This section searches 11 crystals that contain oxygen for a band gap of 3.1 eV, with a tolerance of 0.3 eV. The calculations use SCAN in GPAW and proceed candidate by candidate. A separate relaxation with r2SCAN+rVV10 supplied the crystal structures. The candidates and their known mean atomic masses appear in the table.

```json
[
  {"candidate": "SnPb3O6", "structure": "R3", "mean atomic mass (u)": 83.63},
  {"candidate": "CO2", "structure": "Pa-3", "mean atomic mass (u)": 14.67},
  {"candidate": "SnO", "structure": "Cmce", "mean atomic mass (u)": 67.35},
  {"candidate": "Si3SnO6", "structure": "R3", "mean atomic mass (u)": 29.90},
  {"candidate": "NbPb2BiO6", "structure": "Pmm2", "mean atomic mass (u)": 81.23},
  {"candidate": "CO2", "structure": "Cmce", "mean atomic mass (u)": 14.67},
  {"candidate": "LaNbPb2O6", "structure": "Pmm2", "mean atomic mass (u)": 74.22},
  {"candidate": "ScNbPb2O6", "structure": "Pmm2", "mean atomic mass (u)": 64.83},
  {"candidate": "Ge3SnO6", "structure": "R3", "mean atomic mass (u)": 43.26},
  {"candidate": "SnO", "structure": "rock salt", "mean atomic mass (u)": 67.35},
  {"candidate": "GeSnO2", "structure": "P4mm", "mean atomic mass (u)": 55.83}
]
```

Among crystals that contain oxygen, a higher mean atomic mass has in earlier results mostly gone together with a smaller band gap. The search draws on this tendency. For SnPb3O6, the first candidate, the calculation yields 2.1 eV. The next candidate, LaNbPb2O6, has a lower mean atomic mass of 74.22 u, since the last result was too low. It gives 2.0 eV. Contrary to the rule of thumb, LaNbPb2O6 takes the result further from the target. Other factors besides the mean atomic mass must play a part. We go on. Since the value is too low, the next candidate should have a lower mean atomic mass. For ScNbPb2O6 (64.83 u), the result is 2.8 eV. This value is close enough to the target of 3.1 eV. The search among the crystals ends here.